For Si3Ge (P-4m2), we search for the biaxial strain in the (100) plane that brings the volume per atom to 21.64 Å³, within 0.05 Å³. Each run uses PBE in GPAW 26.7.0. Only the settings -1, 0, +1 and +2 % are available for a run, and the search stays within them.

The search begins at 0 %, which gives 21.28 Å³. So far the value is too low. We know that stretching a crystal usually gives it more volume. This points to +1 % as the next setting, and it yields 21.61 Å³. The result falls within the tolerance, which completes the search.